Aim: find the biaxial strain in the (110) plane at which SrS (rock salt) has a density of 3.455 g/cm³, within 0.009 g/cm³, using PBE in GPAW. The only available settings are 0, +1.2, +2.4 and +3.6 %.

A first run at +3.6 % yields 3.399 g/cm³. The value so far is too low. Since stretching a crystal usually lowers its density, the next run uses +1.2 %, which gives 3.514 g/cm³. A straight line through the last two runs reaches the target at about +2.4 %. The nearest available setting, +2.4 %, gives 3.456 g/cm³. That is close enough to the target of 3.455 g/cm³, and the search stops after three runs.